We search 8 crystals of space group R-3m that contain oxygen for a minimum direct gap of 1.8 eV, within 0.2 eV, calculating one candidate at a time with r2SCAN+D4 in VASP 6.6.1. The geometries come from an earlier relaxation with PBEsol. The candidates and their known mean atomic masses are as follows.

```
candidate  mean atomic mass (u)
Cu3AgO2                    55.1
NaCu3O2                    40.9
LiCu3O2                    38.3
MgZnO2                     30.4
Cu3AuO2                    69.9
KCu3O2                     43.6
LiAlO2                     16.5
LiGaO2                     27.2
```

Previous work on crystals of space group R-3m that contain oxygen shows that their mean atomic masses and minimum direct gaps mostly move in opposite directions, which guides the selection.

For LiGaO2, calculated first, the result is 5.0 eV.

Too high. The next candidate should have a higher mean atomic mass, so we take KCu3O2 (43.6 u). Its result is 1.8 eV.

The search stops here, since this crystal meets the requirement. It took two runs.